**Young's modulus of AlN (wurtzite) as a function of share of Al replaced by B**

For AlN (wurtzite), the aim is a Young's modulus of 831.3 GPa within 30.0 GPa, reached by varying the share of Al replaced by B. The runs use PET-OMAD-S in UPET. Runs can be carried out at 0, 50, 75 and 100 %, and at no other setting.

Starting at 50 %, the calculation returns 406.9 GPa. The value is below the target, but one result cannot show how the setting should change. A second run at 100 % gives 814.5 GPa. This satisfies the tolerance, which concludes the search.